## Which biaxial strain in the (001) plane gives RbK3Te4Se (Imm2) the right mean nearest-neighbour distance

We want to find the biaxial strain in the (001) plane at which RbK3Te4Se (Imm2) has a mean nearest-neighbour distance of 3.099 Å, give or take 0.001 Å. To get there, we run PBE in SIESTA 5.4.2. The runs are limited to -1.5, -1, -0.5 and 0 %, with nothing in between.

First try: 0 %, which gives 3.103 Å.

The value so far is too high, and we know that stretching a crystal usually moves its atoms apart. That points us to -0.5 %, which gives 3.099 Å.

This is close enough to 3.099 Å, within the tolerance, so the search is done after two runs.